Finding the pressure for a target lattice parameter a in Sb (R-3m)

At which pressure does the lattice parameter a of Sb (R-3m) reach 4.3338 Å, within 0.0020 Å? We answer this with PBE+D3(BJ) calculations in CP2K. Settings available for runs: 0, 0.5, 1 and 2 GPa. Intermediate values are not covered.

The first run, at 0 GPa, gives 4.3447 Å. So far the result is too high. It is known that pressure usually shortens the lattice parameters, so 1 GPa is the next setting to try. It gives 4.3233 Å. The last two runs, joined by a straight line, point to about 0.51 GPa. The closest setting we can use is 0.5 GPa, giving 4.3335 Å. The result lies within the tolerance, and the search ends after three runs.